This page records a search for the biaxial strain in the (110) plane at which the in-plane stress of GaIn3Te4 (I422) comes to 1.34 GPa, with a tolerance of 0.20 GPa. All runs use PET-MAD-S 1.6 in UPET 0.3.1. We can run calculations at -3, -1.5, +1.5 and +3 % and at no other settings.

The search begins with a run at -1.5 %, giving -0.77 GPa.

The current value is too low. It is known that more stretching needs more tensile stress, so +3 % is the sensible next step. The run at +3 % gives 1.34 GPa. The result lies within the tolerance, which ends the search after two runs.